This search goes through 11 phosphorus-doped crystals, calculating one maximum gap near the Fermi level at a time with PBE in the unnamed code, until one comes within 0.080 eV of 1.518 eV.

Earlier calculations give the change in volume per atom for every candidate, as shown in the following table.

| candidate | crystal structure | defect | change in volume (%) |
|---|---|---|---|
| PbSe | rock salt | P-doped, cell of 32 atoms | -1.28 |
| Na2LiRh3O6 | C2/m | P-doped, cell of 36 atoms | 5.27 |
| MgZnCd2S2O2 | Amm2 | P-doped, cell of 32 atoms | 0.39 |
| SrWO4 | I4_1/a | P-doped, cell of 24 atoms | 6.36 |
| HfSiO4 | I4_1/amd | P-doped, cell of 36 atoms | 4.33 |
| Pb4SeS3 | R-3m | P-doped, cell of 32 atoms | -0.80 |
| Al2O3 | R-3c | P-doped, cell of 40 atoms | 5.01 |
| TiO2 | P4_2/mnm | P-doped, cell of 24 atoms | 11.04 |
| BiSbTe2Se | P-1 | P-doped, cell of 30 atoms | -3.55 |
| Al2InN3 | Cmc2_1 | P-doped, cell of 36 atoms | 3.90 |
| Lu2TaNbO8 | P2 | P-doped, cell of 24 atoms | 13.62 |

In earlier results for phosphorus-doped crystals, the change in volume per atom and the maximum gap near the Fermi level mostly rise together, so a larger change in volume per atom points to a larger maximum gap near the Fermi level. This guides the choice.

First, we calculate P-doped BiSbTe2Se. The result is 0.361 eV. Too low. The next choice is P-doped Al2InN3, with a larger change in volume per atom of 3.90 %, and it yields 1.478 eV. That is close enough to 1.518 eV, and the search among the crystals is complete.